Finding the pressure at which the volume per atom of TiTaNb5N7 (I4mm) is 10.58 Å³, within 0.01 Å³, took several PBE calculations in VASP 6.6.1, which I describe below. Bear in mind that the calculations can be set up at 0, 2, 4 and 8 GPa and at no other settings.

I started at 4 GPa and got 10.51 Å³.

The value so far was too low, and since pressure lowers the volume per atom, the next setting had to lie on the side that corrects this. I chose 2 GPa, which gave 10.57 Å³. This run, at 2 GPa, gave 10.57 Å³, which is close enough to 10.58 Å³, and so two runs were enough.